Target: an ionisation energy of 4.9 eV, within 0.1 eV. Candidates: 8 films that contain aluminium. Method: PBE in Quantum ESPRESSO 7.5, one crystal per run. For each candidate we already have the band gap from previous calculations, as listed here:

<table>
<tr><th>candidate</th><th>crystal structure</th><th>film</th><th>band gap (eV)</th></tr>
<tr><td>Al5As2N3(100)</td><td>I-4m2</td><td>3.5 Å</td><td>0.221</td></tr>
<tr><td>Al2Ga2SiO8(001)</td><td>C2/m</td><td>7.5 Å</td><td>1.562</td></tr>
<tr><td>AlInO3(11-20)</td><td>R3c</td><td>7.8 Å</td><td>1.709</td></tr>
<tr><td>GaAlN2(11-20)</td><td>R3m</td><td>7.9 Å</td><td>1.812</td></tr>
<tr><td>AlGaO3(10-11)</td><td>R-3</td><td>12.2 Å</td><td>2.525</td></tr>
<tr><td>KAlBrF3(100)</td><td>–</td><td>7 Å, Br at the surface</td><td>4.431</td></tr>
<tr><td>AlInSbAs(110)</td><td>P222_1</td><td>8.8 Å</td><td>1.077</td></tr>
<tr><td>Al2InN3(11-20)</td><td>P3m1</td><td>9.8 Å</td><td>1.123</td></tr>
</table>

For films that contain aluminium, previous results indicate that the ionisation energy mostly rises with the band gap: a larger band gap tends to mean a higher ionisation energy. The choice of candidate follows this trend.

Starting with Al5As2N3(100), we obtain 3.7 eV. Since the value is too low, the next choice is Al2Ga2SiO8(001), whose band gap of 1.562 eV is larger. It yields 6.6 eV. The last two results, joined by a straight line, indicate a band gap of about 0.776 eV. The next candidate is therefore AlInSbAs(110), whose band gap of 1.077 eV is closest, and the calculation gives 4.9 eV. This crystal falls within the tolerance of the target, so the search ends with it.